There are 16 crystals that contain gallium to choose from, and the target is a volume per atom of 27.396 Å³, within 0.900 Å³. Each candidate gets its own PBE calculation in CP2K. The table below lists the mean atomic mass of each candidate, known beforehand.

```
candidate   structure  mean atomic mass (u)
GaIn            I-4m2                    92
GaIn3As2P2         Pm                    78
Sr2TaGaO6       Fm-3m                    52
AlGa2InO6          Cm                    38
AlGaBi2         P-4m2                   129
Ca2VGaO6       P2_1/c                    30
AlGa2N3          P3m1                    35
CsKGaAgF6       F-43m                    46
GaIn2Sb3        I-4m2                   111
Al2Ga       CdI2 type                    41
TaGa3          I4/mmm                    98
AlGaIn2As4       P3m1                    78
AlGaO3         Pmn2_1                    29
GaAlAs2         P-4m2                    62
AlGaIn2N4          Pm                    48
ScGaN2           R-3m                    36
```

For crystals that contain gallium, earlier calculations suggest that the volume per atom is mostly larger when the mean atomic mass is higher. The choice of candidates follows that trend.

Starting with GaIn2Sb3, the calculation gives 34.717 Å³. Above the target, then. Next in line is GaIn3As2P2, chosen for its lower mean atomic mass of 78 u, and it gives 26.789 Å³. This is the crystal the search was looking for, found after two runs.